Target: a band gap of 0.27 eV, within 0.01 eV, for Al5In3Sb4As2P2 (Cm). Setting varied: biaxial strain in the (010) plane. Method: PBEsol in Quantum ESPRESSO. No setting other than -0.8, 0, +0.8 and +1.6 % can be run.

The search starts at 0 %, which gives 0.44 eV. Above the target, and with one run the way to go is unclear. The run at +0.8 % gives 0.37 eV. By a linear estimate the target lies at about +1.94 %. The run at +1.6 %, the nearest setting, gives 0.27 eV. The value falls within the tolerance, and no further runs are needed.

The table gives every run from this text, in order of execution.

\begin{tabular}{lr}
\hline
strain (\%) & band gap (eV) \\
\hline
0 & 0.44 \\
0.8 & 0.37 \\
1.6 & 0.27 \\
\hline
\end{tabular}